This entry tracks the search for the biaxial strain in the (0001) plane that brings the volume per atom of ZnTe (P6_3mc) to 29.130 Å³, within 0.070 Å³, using PET-OMat-S calculations in UPET 0.3.1. The available runs cover -1, 0, +1 and +2 %, and nothing in between or beyond.

The first run, at 0 %, gives 29.553 Å³. So far the result is too high. We know that stretching a crystal usually gives it more volume, so the search moves to -1 %. That run gives 29.120 Å³. That result is within the tolerance, which ends the search. For exactly 29.130 Å³, interpolation between the runs suggests about -0.98 %.